# A search among crystals that contain mercury for a given effective electron mass

We searched among 11 crystals that contain mercury for one with an effective electron mass of 0.23 mₑ, within 0.01 mₑ, calculating the effective electron mass with PBEsol in the unnamed plane-wave code for one candidate at a time.

The table below lists the band gap of each candidate, as known from earlier calculations.

\begin{tabular}{lr}
\hline
candidate & band gap (eV) \\
\hline
Al4HgAs4Se (R3m) & 1.0 \\
MgCd2HgTe4 (I-4) & 0.7 \\
ZnCd3HgS5 (Cm) & 0.7 \\
ZnCdHgS3 (Imm2) & 0.6 \\
Mg3Zn2HgO6 (C2) & 0.9 \\
Cd4HgS5 (Imm2) & 0.6 \\
MgIn4HgS8 (F-43m) & 0.9 \\
Cu2HgSiS4 (I-42m) & 0.5 \\
Mg3HgTe3S (Pmm2) & 1.1 \\
Zn3HgSe2S2 (P3m1) & 0.7 \\
Mg5HgS6 (P3m1) & 1.4 \\
\hline
\end{tabular}

Among crystals that contain mercury, earlier results indicate that a larger band gap is mostly accompanied by a larger effective electron mass. This relation was used to select the next candidate. The first candidate, Cd4HgS5, gives an effective electron mass of 0.08 mₑ. The value falls short of the target, and we therefore selected Mg5HgS6, whose band gap of 1.4 eV is larger. Its calculation gives 0.23 mₑ. The crystal thus meets the target of 0.23 mₑ within the tolerance and is the one the search was aimed at.